Which of the germanium-doped crystals has the wanted maximum gap near the Fermi level

The task is to find, among 13 germanium-doped crystals, a crystal with a maximum gap near the Fermi level of 1.3 eV, to within 0.1 eV. Each candidate is calculated separately with PBE in CP2K.

Before we begin, it helps to see what is known. Earlier calculations give the following distances to the site's neighbours for the candidates.

```
candidate,crystal structure,defect,mean distance to neighbours (Å)
Al3As2P,P3m1,"Ge-doped, cell of 24 atoms",2.51
Al2Ga2SiO8,C2/m,"Ge-doped, cell of 26 atoms",1.92
Na3AsS4,I-43m,"Ge-doped, cell of 32 atoms",2.25
Si5Sn,Fmm2,"Ge-doped, cell of 36 atoms",2.45
SnSiO4,P2_1,"Ge-doped, cell of 36 atoms",1.76
Al2PN,P3m1,"Ge-doped, cell of 36 atoms",2.46
LuNbSi2O8,I-4m2,"Ge-doped, cell of 48 atoms",1.77
AlIn2AsP2,I-4m2,"Ge-doped, cell of 30 atoms",2.62
AlInCdO4,R3m,"Ge-doped, cell of 28 atoms",1.92
AlAgO2,R-3m,"Ge-doped, cell of 28 atoms",1.95
ZnHgSiS4,I-4,"Ge-doped, cell of 56 atoms",2.25
ScZnInO4,R3m,"Ge-doped, cell of 28 atoms",2.07
Al2SbP,R3m,"Ge-doped, cell of 28 atoms",2.46
```

A trend from earlier results guides the choice. Among germanium-doped crystals, those whose distance to the site's neighbours is larger mostly have a maximum gap near the Fermi level that is smaller.

The first candidate is Ge-doped Al2Ga2SiO8, which gives 2.2 eV.

The value is above the target. We therefore choose Ge-doped Na3AsS4, which has a larger distance to the site's neighbours of 2.25 Å, and obtain 1.4 eV.

That is close enough to 1.3 eV, and the search ends with this crystal.